We search 15 crystals that contain cadmium for a band gap of 3.7 eV within 0.1 eV, calculating each candidate separately with HSE06 in VASP 6.6.1. The following table lists the mean nearest-neighbour distance for each candidate, taken from earlier calculations.

| candidate | mean nearest-neighbour distance (Å) |
|---|---|
| MgCdTe2 (Pmc2_1) | 2.8064 |
| HfCd4SiO8 (P2/m) | 2.0339 |
| CdSiO3 (R-3c) | 1.8970 |
| AlGa2Cd3As3Se3 (Cm) | 2.5003 |
| CdTiO3 (I4/mcm) | 2.0234 |
| Be2Cd3Se4S (I-4m2) | 2.4372 |
| MgCdSe2 (R3m) | 2.5975 |
| ZnCdSe2 (R3m) | 2.5159 |
| ZnCd3Te3S (Amm2) | 2.6565 |
| CdCu2SiTe4 (I-4) | 2.5950 |
| Sc2CdO4 (R3m) | 2.0929 |
| In2CdO4 (spinel) | 2.1891 |
| GaInCdTe4 (I-4) | 2.6964 |
| Cd5HgSe6 (P31m) | 2.6620 |
| CdP2 (Pna2_1) | 2.2970 |

The search draws on a trend from earlier results: crystals that contain cadmium with a larger mean nearest-neighbour distance mostly have a smaller band gap.

The first candidate is GaInCdTe4, with a band gap of 1.8 eV.

Since the value is too low, we move to a smaller mean nearest-neighbour distance and calculate Sc2CdO4 (2.0929 Å), which yields 3.7 eV.

This is the crystal the search looks for, so the search stops.